# Surface energy screening across films with (11-20) faces

Which of these 12 films with (11-20) faces reaches a surface energy of 0.570 J/m², to within 0.100 J/m²? Candidates were calculated one by one, r2SCAN in VASP. Known mean nearest-neighbour distances from earlier calculations, per candidate:

| candidate | crystal structure | film | mean nearest-neighbour distance (Å) |
|---|---|---|---|
| TiAl2Co(11-20) | R3m | 8.5 Å | 2.382 |
| Ni2MoSi3(11-20) | R3m | 5.6 Å | 2.299 |
| HgCdTe2(11-20) | P3m1 | 6.9 Å | 2.787 |
| NbVCO(11-20) | R3m | 4.6 Å | 2.002 |
| Cd2HgS3(11-20) | P3m1 | 4.1 Å | 2.465 |
| Ti2TaW3(11-20) | P3m1 | 6.7 Å | 2.682 |
| Ga3AlAs4(11-20) | P3m1 | 6.0 Å | 2.431 |
| CaAgAs(11-20) | P6_3/mmc | 11.1 Å | 2.715 |
| TiAlN2(11-20) | R-3m | 5.8 Å | 1.962 |
| HfMoN2(11-20) | P-6m2 | 5.4 Å | 2.102 |
| Pb5Se2S3(11-20) | R-3m | 6.3 Å | 2.756 |
| Zr(11-20) | hcp | 9.6 Å | 3.060 |

In films with (11-20) faces, the mean nearest-neighbour distance and surface energy have mostly moved in opposite directions in earlier results: a larger mean nearest-neighbour distance, a lower surface energy. That is used to pick the next candidate. The first run, for HfMoN2(11-20), gives 1.112 J/m². The result is too high. Ni2MoSi3(11-20), whose mean nearest-neighbour distance is 2.299 Å and so larger, gives 1.959 J/m². Ni2MoSi3(11-20) goes the wrong way relative to the trend. Mean nearest-neighbour distance alone does not decide the outcome. Since the value is too high, a larger mean nearest-neighbour distance is needed. HgCdTe2(11-20), with 2.787 Å, gives 0.188 J/m². Fitting a line through the last two results gives a mean nearest-neighbour distance of roughly 2.682 Å. Of the remaining crystals, Ti2TaW3(11-20) comes closest with 2.682 Å, and gives 2.797 J/m². A linear estimate through the last two runs gives about 2.772 Å in mean nearest-neighbour distance. The closest candidate not yet run is Pb5Se2S3(11-20), at 2.756 Å. It gives 0.587 J/m². This crystal meets the target within the tolerance. Total: five runs.